This search covers 11 crystals that contain caesium. The target is an effective electron mass of 0.7 mₑ, within 0.1 mₑ, calculated with PBE in SIESTA for one candidate at a time. From earlier calculations, the candidates have the following values of band gap.

| candidate | structure | band gap (eV) |
|---|---|---|
| Cs2GeSnI6 | P4/m | 0.47 |
| Cs2AlInBr4Cl2 | I4/mmm | 2.13 |
| CsCaF3 | cubic perovskite | 6.93 |
| Cs2SnI4Br2 | Imm2 | 0.44 |
| Cs2SrSnCl6 | P4/mmm | 1.79 |
| CsKTeCl6 | F-43m | 2.49 |
| Cs2NaBiF6 | Fm-3m | 5.02 |
| CsLaMoO5 | P4/nmm | 2.89 |
| Cs2BrClO6 | Cm | 3.71 |
| Cs3BiSbBr9 | P3m1 | 2.32 |
| Cs2Sr2Br3Cl3 | P-4m2 | 4.55 |

The choice is guided by earlier results for crystals that contain caesium: in these, a larger band gap mostly accompanies a larger effective electron mass. First, Cs2SrSnCl6 is calculated, giving 0.3 mₑ. This is too low, so a crystal with a larger band gap is taken next: Cs2AlInBr4Cl2, whose band gap is 2.13 eV. It gives 0.4 mₑ. As the value is below the target, Cs3BiSbBr9 is tried next, having a larger band gap (2.32 eV). It yields 0.5 mₑ. Since the result is too low, CsKTeCl6 is chosen next for its larger band gap of 2.49 eV. The result is 0.7 mₑ. This crystal fulfils the requirement. No further candidates are examined.